# Finding the pressure at which NbCrSiC (R3m) reaches a target lattice parameter c

Question: at which pressure does the lattice parameter c of NbCrSiC (R3m) reach 19.0969 Å, within 0.0040 Å? Calculations with PBEsol in VASP answer it. Runs are possible only at 0, 1.5, 3 and 4.5 GPa.

The first run, at 0 GPa, gives 19.1555 Å.

The current result is too high. It is known that pressure usually shortens the lattice parameters. This points to 3 GPa, which gives 19.0968 Å. This lies within the tolerance, so the search ends after two runs.